**The biaxial strain in the (0001) plane at which Zr4CN3 (R-3m) reaches a given volume per atom**

Target: a volume per atom of 12.21 Å³ for Zr4CN3 (R-3m), within 0.04 Å³. Variable: biaxial strain in the (0001) plane. Method: PET-OMat-S in UPET. Only the following settings are available: -2.4, -1.2, 0, +1.2 and +2.4 %.

At 0 %, the first run gives 12.38 Å³. Because stretching a crystal usually gives it more volume and the current value is too high, the next setting to try is -1.2 %. This yields 12.21 Å³. The tolerance is met. The search stops here.